The task: find the share of K replaced by Na at which K2Te (antifluorite) has a refractive index of 1.92, to within 0.01. Each run is a PBE calculation in Quantum ESPRESSO 7.5. Keep in mind that runs can be done at 0, 25, 50, 75 and 100 % and nowhere in between.

Start with 75 %: the result is 2.03. Too high. To learn which way to move, we run a second time at 100 % and get 2.08. From the last two runs, a linear estimate puts the target at about 20 %. At 25 %, the nearest available setting, the result is 1.92. This is within the tolerance, so the search stops here.